At which thickness of a film with (100) faces does the mean nearest-neighbour distance of CoB (Pnma) reach 1.9191 Å, within 0.0020 Å? You answer this with MACE-MPA-0 calculations in MACE 0.3.16. Only the settings 5.1, 7.6, 10.2 and 12.7 Å are available for runs.

The search begins at 12.7 Å, which gives 1.9540 Å. The first value is too high, and the setting behind it already lies at the edge of the range. The remaining candidates all lie on one side, and 7.6 Å comes next. It yields 1.9429 Å. The direction is right and the step too small. A run at 5.1 Å, further on, gives 1.9190 Å. With 1.9190 Å at 5.1 Å, the target is met, and the search ends after three runs.